### Strain along [100] under uniaxial stress and the density of Al2Ga2B3As7 (I-4m2)

The task is to find the strain along [100] under uniaxial stress that brings the density of Al2Ga2B3As7 (I-4m2) to 4.70 g/cm³. A deviation of up to 0.01 g/cm³ is accepted. We use PET-MAD-S 1.6 in UPET. The available settings are -2.4, -1.2, 0, +1.2 and +2.4 %. No others can be used.

The first run, at 0 %, gives 4.77 g/cm³.

The current result is too high. Because stretching a crystal usually lowers its density, the search turned to +2.4 %, which gave 4.70 g/cm³. The result lies within the tolerance. No further runs are needed.